**Search among crystals that contain magnesium for a given band gap**

The question here is which of 15 crystals that contain magnesium has a band gap of 1.229 eV, within 0.200 eV. I calculated the band gap for one candidate at a time with LDA in GPAW. The structures used here had previously been relaxed with PBEsol.

Below, each candidate is listed with its mean atomic mass, which is already known.

```
candidate,structure,mean atomic mass (u)
MgZn3Cd2S6,P31m,53
Mg2ZrHf2TiO10,Cm,44
MgZn3O4,Pm,36
MgZn5Te3S3,P3m1,69
Mg2NCl,R-3m,25
MgGaInO4,Imma,39
MgZnCd2Te2S2,P1,79
Mg2TiSnO6,R3,31
Mg2SeS,R3m,40
MgMoO4,I4_1/amd,31
MgZnSe2,P3m1,62
Mg3CdTe4,Amm2,87
MgAl2O4,spinel,20
MgHgO2,R-3m,64
LiMgF3,cubic perovskite,18
```

For crystals that contain magnesium, earlier results indicate that the band gap is mostly smaller where the mean atomic mass is higher. I chose the candidates accordingly.

A first calculation for MgZnSe2 gave 1.451 eV. This is too high, so I turned to a crystal with a higher mean atomic mass: MgHgO2, whose mean atomic mass is 64 u. It gave 1.847 eV. The result for MgHgO2 moved away from the target, against the rule of thumb, so the mean atomic mass is not all that counts. As the result was above the target, the next candidate needed a higher mean atomic mass. MgZnCd2Te2S2, with 79 u, gave 1.093 eV. That places the crystal within the tolerance, and the search among the candidates ended there.